Question: which of 10 crystals of three elements reaches a minimum direct gap of 1.8 eV, to within 0.1 eV? Candidates are run one after another with PBEsol in CP2K. The table below lists the volume per atom of each candidate, as found in earlier calculations.

| candidate | structure | volume per atom (Å³) |
|---|---|---|
| LuGaO3 | R-3c | 10.8 |
| LiPN2 | I-42d | 9.4 |
| Cd3Te2Se | Imm2 | 33.0 |
| Sc2Ti2O7 | Fd-3m | 10.6 |
| Al3Ga2P5 | R3m | 20.6 |
| BaHgF4 | R-3m | 17.2 |
| NaIO3 | R3m | 17.0 |
| TaAgO3 | Fd-3m | 13.9 |
| Sr2AsI | R-3m | 35.6 |
| Ge7Te6Se | R3 | 26.7 |

The choice is guided by earlier results for crystals of three elements, where the minimum direct gap is mostly smaller when the volume per atom is larger.

Starting with BaHgF4, we get 2.2 eV. That is too high, so next comes a crystal with a larger volume per atom: Al3Ga2P5, at 20.6 Å³. It gives 1.8 eV. So this is the crystal we were looking for.